# MnFeCoNi (Pmm2): maximum atomic spin moment against biaxial strain in the (001) plane

Target: maximum atomic spin moment of MnFeCoNi (Pmm2) at 2.14 μB ± 0.01 μB. Variable: biaxial strain in the (001) plane. Method PBEsol, program GPAW. Runs are available only at -1.6, -0.8, 0, +0.8 and +1.6 %.

At 0 %: 2.11 μB.

Too low. One run does not show the direction, so a second run at +0.8 %: 2.14 μB.

That meets the tolerance. No further runs needed.